Finding the share of Mo replaced by W that sets the Debye temperature of Mo (bcc)

We wish to know the share of Mo replaced by W at which the Debye temperature of Mo (bcc) comes to 340.2 K, give or take 4.0 K. Calculations with PET-OMAD-S, carried out in UPET, will settle the question. Runs are available at 0, 25, 50, 75 and 100 % only, so the answer must be sought among these settings.

Starting at 0 %, the result is 401.1 K.

The opening run, at an extreme setting, gave too high a value. That leaves settings on a single side. Next is 25 %, with a result of 375.5 K.

Drawing a straight line through the two most recent results, we expect the target near 59 %. We therefore run at 50 %, the closest setting to hand, and obtain 358.8 K.

From a linear estimate, about 78 % should hit the target. The closest available setting is 75 %, and its result is 341.7 K.

We are within the tolerance, so the search is complete.